The task: find which of 15 crystals of space group Pmm2 reaches a Debye temperature of 425.9 K, within 10.0 K, calculating one candidate at a time with SevenNet-0 in SevenNet. The table lists the volume per atom of each candidate from earlier calculations.

| candidate | volume per atom (Å³) |
|---|---|
| AlGaSbP | 24.86 |
| TiMoN2 | 10.00 |
| BaCaHf2O6 | 14.42 |
| AgPtMo2 | 15.83 |
| Al5InAs6 | 24.41 |
| Al5BAs6 | 21.78 |
| MnFeCo2Ni4 | 11.20 |
| GaAl3As4 | 23.57 |
| KLaHf2O6 | 14.12 |
| K2Al2TeSO2 | 22.82 |
| ZrHfMo2N4 | 11.10 |
| ZrTiW2Si4 | 15.76 |
| ZrMoN2 | 11.16 |
| HfMoN2 | 10.87 |
| BaHf2SnO6 | 14.76 |

For crystals of space group Pmm2, earlier results link a larger volume per atom to lower values of Debye temperature in most cases, which guides the choice of candidate.

The first result, for AgPtMo2, is 227.2 K. That is too low, so a crystal with a smaller volume per atom comes next: TiMoN2, with 10.00 Å³. It gives 637.4 K. A linear estimate from the last two results points to a volume per atom of about 13.01 Å³. The nearest remaining candidate is KLaHf2O6, at 14.12 Å³, which gives 428.8 K. The search therefore ends here with the crystal sought.